Which of 12 crystals that contain phosphorus reaches a volume per atom of 42.45 Å³ within 0.90 Å³? We answer this by calculating each candidate in turn with LAK in VASP. For every candidate, we know the mean atomic mass in advance, as the table shows.

| candidate | mean atomic mass (u) |
|---|---|
| InP (wurtzite) | 73 |
| Al2SbP (P-4m2) | 52 |
| Ga2AsP (R3m) | 61 |
| Al2AsP (P2_1/m) | 40 |
| AlInSbP (P3m1) | 74 |
| BaPbPBr (Pmm2) | 114 |
| AlGaIn4As2P4 (Cm) | 69 |
| VWPC (R3m) | 69 |
| GaIn3As2P2 (Pmm2) | 78 |
| Ga4As3P (Cm) | 67 |
| AlGa5P6 (P3m1) | 47 |
| CaPbPBr (Pmm2) | 90 |

The search draws on earlier results for crystals that contain phosphorus, in which the volume per atom is mostly larger where the mean atomic mass is higher.

The first candidate is Al2AsP, and its volume per atom comes out as 22.92 Å³. Since the value lies below the target, we choose a higher mean atomic mass and calculate GaIn3As2P2 (78 u), which gives 26.74 Å³. The result falls short of the target. We therefore pick BaPbPBr, whose mean atomic mass is higher at 114 u, and obtain 45.85 Å³. The result exceeds the target. We therefore pick CaPbPBr, whose mean atomic mass is lower at 90 u, and obtain 39.26 Å³. The search rule, applied to the results so far, puts the mean atomic mass of the wanted crystal between 90 u and 114 u. No remaining candidate has a mean atomic mass in that window, so the screening stops here. The nearest value comes from CaPbPBr, with 39.26 Å³.